At which strain along [0001] under uniaxial stress does HfTi2Nb2N5 (R3m) reach a density of 8.36 g/cm³, within 0.01 g/cm³? This is determined by calculations with MACE-MPA-0 in MACE 0.3.16. Calculations are available only at -2, -1, 0, +1 and +2 %.

At +2 %, the first calculation yields 8.30 g/cm³. 0 % is chosen next. The value so far is too low, and stretching a crystal usually lowers its density. The run with 0 % gives 8.34 g/cm³.

Fitting a straight line to the last two results puts the target near -1.0 %. The run at -1 %, the closest available setting, gives 8.37 g/cm³. That lies within the tolerance, so no further runs are made.